### Which of the crystals of space group P4/nmm meets the bulk modulus requirement

We calculate the bulk modulus of 14 crystals of space group P4/nmm one by one with PBEsol in VASP until one lands within 9.0 GPa of 63.2 GPa. Earlier calculations supply the volume per atom for every candidate. The table collects these values.

| candidate | volume per atom (Å³) |
|---|---|
| LiBeP | 12.754 |
| CsCdSb | 35.363 |
| LaVBN | 13.787 |
| Co2Sb | 13.797 |
| ZrCoGe2 | 15.631 |
| YTiGa | 20.932 |
| NaSiSn | 26.067 |
| CaMgSi | 22.832 |
| TiWN | 11.726 |
| BaCuSF | 18.236 |
| HfGeTe | 20.679 |
| NaFeAs | 17.065 |
| KLiTe | 29.119 |
| TaMo | 16.381 |

Earlier results show a trend within crystals of space group P4/nmm. A larger volume per atom mostly comes with a lower bulk modulus, which points to the next candidate.

Starting with KLiTe, we obtain 21.2 GPa. Too low. The next choice is NaSiSn, with a smaller volume per atom of 26.067 Å³, and it returns 32.9 GPa. From the last two results, a linear estimate gives a volume per atom of about 18.163 Å³. The closest candidate left is BaCuSF (18.236 Å³), which gives 70.2 GPa. The result lies within the tolerance, so this is the crystal we look for, found after three runs.